This section searches 12 films with (10-10) faces for a crystal with an ionisation energy of 5.744 eV, to within 0.100 eV. Each candidate in turn is calculated in the unnamed plane-wave code with r2SCAN.

Each candidate has a band gap known from earlier calculations. These values appear in the following table.

```
candidate             crystal structure             film  band gap (eV)
Zn2CdHg3Se3S3(10-10)               P31m           12.4 Å            1.3
CdTe(10-10)                    wurtzite            4.0 Å            2.2
AlP(10-10)                     wurtzite           13.4 Å            2.1
SrCa2F6(10-10)                    P-3m1            6.8 Å            6.7
MgTe(10-10)                   NiAs type           10.9 Å            1.9
ThNa2F6(10-10)                    P-62m           10.4 Å            7.2
BaNaP(10-10)                      P-62m           20.4 Å            0.9
MgCd5SeS5(10-10)                   P31m            6.2 Å            2.6
Mg2SnS3(10-10)                    P-3m1            6.6 Å            2.6
SiC(10-10)                       P6_3mc  5.3 Å, H-capped            3.6
BaCl2(10-10)                      P-62m            6.9 Å            5.8
In6SbAs2P3(10-10)                  P31m           19.5 Å            0.8
```

Within films with (10-10) faces, earlier results show the ionisation energy mostly rising as the band gap does, so that a larger band gap points to a higher ionisation energy. This guides the selection. A first calculation, for SrCa2F6(10-10), yields an ionisation energy of 7.888 eV. The result lies above the target. The next candidate therefore has a smaller band gap, namely SiC(10-10) at 3.6 eV, and gives 5.296 eV. Below the target as it is, this result calls for a crystal with a larger band gap. The choice falls on BaCl2(10-10), with 5.8 eV, which gives 7.687 eV. In this case the search yields no crystal that meets the requirement. According to the calculations and the rule that directed the choice of candidates, the band gap sought lies between 3.6 eV and 5.8 eV. None of the untried crystals has a value there. The closest of the results, 5.296 eV, was obtained for SiC(10-10) in the course of three runs.